### Selecting from crystals of four elements on the basis of degree of spin polarisation near the Fermi level

The aim is to identify, from 10 crystals of four elements, a crystal whose degree of spin polarisation near the Fermi level equals 83.77 % with a tolerance of 3.00 %. Candidates are calculated one after another with WC in SIESTA 5.4.2. All structures had been optimised with r2SCAN before the present calculations.

For each candidate, the mean atomic mass is available in advance and is shown below.

| candidate | mean atomic mass (u) |
|---|---|
| Sc2AlRuO6 (R-3) | 31 |
| V3Pd3Pt2Ge2 (P3m1) | 101 |
| SrTiBi2O6 (P4/mmm) | 65 |
| Ti2Ta2Cu5Ag (P4mm) | 88 |
| Ti2Cu5AgMo2 (P4mm) | 71 |
| Ba2RuSnO6 (P4/mmm) | 59 |
| Ti2Cu5AgW2 (P4mm) | 89 |
| Ti2Nb2Cu5Ag (P4mm) | 71 |
| FeCoNiPt (P4mm) | 92 |
| La2AlRuO6 (R-3) | 50 |

Previous results for crystals of four elements reveal an inverse correlation: those with a higher mean atomic mass mostly exhibit a lower degree of spin polarisation near the Fermi level. This informs the order of evaluation. The search starts with Ti2Cu5AgW2, yielding 0.99 %. With the value too low, a lower mean atomic mass is sought, and La2AlRuO6 (50 u) is selected. It returns 84.64 %. This crystal therefore meets the criterion of 83.77 %, and the search concludes after two runs.